The task: find, among 13 crystals that contain tantalum, a crystal whose density of states near the Fermi level is 0.219 states/eV per atom, within 0.020 states/eV per atom. Each candidate gets its own PBE calculation in FLEUR. Before these calculations, we relax the crystal structures with LDA. We already know the mean atomic mass of every candidate, as the table shows.

```
candidate    structure  mean atomic mass (u)
TaSi              Cmmm                104.52
TaP              P-62m                105.96
TaNbVN3           P3m1                 61.14
TaSiC2          P6_3mc                 58.26
TaW               Cmmm                182.39
TaNb5             P2/m                107.58
TaNbAl6           C2/m                 54.47
ZrTaSiN            R3m                 78.57
Ta3SiC2          P-3m1                 99.16
TiTaSi4           F222                 56.86
TaN          rock salt                 97.48
TaWC2             R-3m                 97.20
TaC        zinc blende                 96.48
```

Earlier results for crystals that contain tantalum show that those with a higher mean atomic mass mostly have a higher density of states near the Fermi level. We use this to guide the choice. We begin the search with TaNb5 and obtain 1.400 states/eV per atom. Too high. A lower mean atomic mass should help, so we try TiTaSi4 (56.86 u) and get 0.247 states/eV per atom. Joining the last two results with a straight line, we expect the target near a mean atomic mass of 55.63 u. The nearest candidate left is TaNbAl6, with 54.47 u. It yields 0.130 states/eV per atom. The three runs do not produce a match. We expect the wanted crystal to have a mean atomic mass between 54.47 u and 56.86 u, based on the results so far and the guiding rule, yet no untried candidate falls between these values. The closest result remains 0.247 states/eV per atom, for TiTaSi4.